A mean nearest-neighbour distance of 2.6751 Å, within 0.0060 Å, is targeted for MgTe (wurtzite) by varying the pressure. All runs were made in UPET with PET-MAD-S 1.6. The available settings are limited to 0, 1.5, 3 and 6 GPa.

The initial run was done at 0 GPa and yields 2.8000 Å. The value so far is too high. Since pressure usually brings the atoms closer together, the next run uses 1.5 GPa, which gives 2.7628 Å. The linear estimate based on the last two points is about 5.0 GPa. Since 6 GPa is the nearest setting that can be used, it was run next and yields 2.6774 Å. The result is close enough to the target of 2.6751 Å, and three runs were needed in total.